# Which biaxial strain in the (001) plane brings the density of Ba2TiNbO6 (P4/mmm) to a set value?

We look for the biaxial strain in the (001) plane that brings the density of Ba2TiNbO6 (P4/mmm) to 6.37 g/cm³, with a tolerance of 0.02 g/cm³. Each run uses PBE in Quantum ESPRESSO 7.5. For this task, you pick your runs from -2, -1, 0, +1 and +2 % and from nothing else.

The search begins at +2 %, which gives 6.11 g/cm³. So far the result is too low. We know that stretching a crystal usually lowers its density. This tells us which side to search, and the next run uses +1 %, which gives 6.19 g/cm³. From a linear estimate, the target lies at about −1.2 %. You run the nearest setting, −1 %, which gives 6.36 g/cm³. With this result the search is complete.